We look for an electron affinity of 4.41 eV, within 0.10 eV, among 10 films that contain lithium. One crystal is calculated at a time. The method is PBEsol, and the program is VASP 6.6.1. The following values of the band gap were calculated earlier. There is one per candidate.

| candidate | crystal structure | film | band gap (eV) |
|---|---|---|---|
| Li2SnO3(100) | Cmc2_1 | 5.0 Å | 2.5 |
| LiBeBO3(010) | P-1 | 7.9 Å | 4.5 |
| LiF(001) | – | 10 Å, Li at the surface | 7.0 |
| LiSbS2(001) | C2/c | 8.2 Å | 0.5 |
| LiZnSnAs2(11-20) | – | 8 Å, Zn at the surface | 0.2 |
| Li3ICl2(110) | I4/mmm | 11.0 Å | 4.8 |
| LiMgN(101) | P4_2/mmc | 8.6 Å | 1.2 |
| Ba2LiReO6(110) | Fm-3m | 11.4 Å | 1.7 |
| LiCuS2(100) | Pnnm | 11.7 Å | 0.6 |
| LiSnSb(100) | Cmc2_1 | 8.5 Å | 0.4 |

The choice of candidate relies on earlier results for films that contain lithium. In those results, the electron affinity is mostly smaller where the band gap is larger.

The first candidate is LiSnSb(100). Its electron affinity comes out as 3.95 eV. The result is below the target. The next candidate should have a smaller band gap. That is LiZnSnAs2(11-20), at 0.2 eV, which gives 4.44 eV. The search is complete after two runs. This crystal meets the target.